# Screening crystals of three elements for a specified band gap

Task: search 13 crystals of three elements for a band gap of 3.424 eV within 0.100 eV, running PBE in SIESTA for one candidate at a time. Structures: relaxed with r2SCAN before the calculations reported here. For each candidate, the mean atomic mass is given:

\begin{tabular}{lrr}
\hline
candidate & structure & mean atomic mass (u) \\
\hline
Si5PbN8 & R-3m & 32.8 \\
Sc4InN5 & I4/mmm & 36.5 \\
Cs2GeCl6 & Fm-3m & 61.2 \\
TaNbSe5 & Pmm2 & 95.5 \\
PbZrO3 & Cmcm & 69.3 \\
HfSi5N8 & I-4 & 30.8 \\
GePb2C & Cm & 124.8 \\
NbWO4 & I-4m2 & 56.8 \\
HfTi5Si6 & Pmmm & 48.9 \\
Sc3InN4 & P2\_1/m & 38.2 \\
W2MoS9 & Cmmm & 62.7 \\
Na2Si2O5 & Ccc2 & 20.2 \\
AlInO3 & R-3c & 38.0 \\
\hline
\end{tabular}

Guide: in earlier results for crystals of three elements, the band gap is mostly smaller where the mean atomic mass is higher. We start with TaNbSe5: 0.572 eV. This is too low, so a crystal with a lower mean atomic mass comes next: AlInO3, with a mean atomic mass of 38.0 u. It gives 2.245 eV. The result is below the target, so we move to a lower mean atomic mass and take HfSi5N8, at 30.8 u. Result: 3.404 eV. This crystal meets the tolerance and ends the search.